Which strain along [001] under uniaxial stress gives Si9Sn (I-4m2) the wanted minimum direct gap

Target: a minimum direct gap of 1.525 eV, within 0.005 eV, for Si9Sn (I-4m2). Setting varied: strain along [001] under uniaxial stress. Method: PBE0 in VASP 6.6.1. The geometries used here were relaxed with PBEsol in an earlier step. Only the settings -1, -0.5, 0, +0.5 and +1 % can be computed.

Run one, at 0 %: 1.497 eV. Below the target, and with one run the way to go is unclear. The run at +1 % gives 1.547 eV. By a linear estimate the target lies at about +0.56 %. The run at +0.5 %, the nearest setting, gives 1.522 eV. The result lies close enough to 1.525 eV, within the tolerance, and the search is complete.